**Which pressure gives BaCaW2O8 (I-4) the wanted mean nearest-neighbour distance**

I looked for the pressure that brings the mean nearest-neighbour distance of BaCaW2O8 (I-4) to 1.944 Å, within 0.002 Å, using PET-OMat-S in UPET and trying one setting after another. The settings open to us are 0, 5, 10 and 15 GPa, and no other values can be run.

To begin with I tried 0 GPa, which gave 1.962 Å. Since the value was too high and pressure usually brings the atoms closer together, the sensible next step was 5 GPa. It gave 1.945 Å. Since this lies within the tolerance, the search was complete after two runs.